The goal is a band gap of 0.327 eV for CsRbSiI5Br (Imm2), within 0.010 eV. We look for the thickness of a film with (010) faces that gives it. The runs use PBEsol in GPAW. There are runs at 4, 7.9, 11.9 and 15.9 Å. Those are the only settings we can use.

We start at 7.9 Å. The result is 0.668 eV.
The value is above the target. We do not yet know the direction, so the next run is at 11.9 Å. That gives 0.328 eV.
This meets the target 0.327 eV within the tolerance. No more runs are needed.